For Y3NbO7 (Cmcm), we look for the biaxial strain in the (001) plane that brings the density to 5.534 g/cm³, within 0.010 g/cm³. The runs are done with PET-OMAD-S in UPET 0.3.1. Runs can only be done at 0, +0.8, +1.6 and +2.4 %. Nothing in between is available.

We start at +2.4 % and obtain 5.381 g/cm³. The value so far is too low. Since stretching a crystal usually lowers its density, the next run moves to +0.8 %, which gives 5.502 g/cm³. Not far enough yet, so the search moves on to 0 %, which gives 5.562 g/cm³. No available setting meets the tolerance. The neighbours 0 % and +0.8 % bracket 5.534 g/cm³, and of these 0 % comes closest at 5.562 g/cm³. Linear interpolation puts the target near +0.37 %.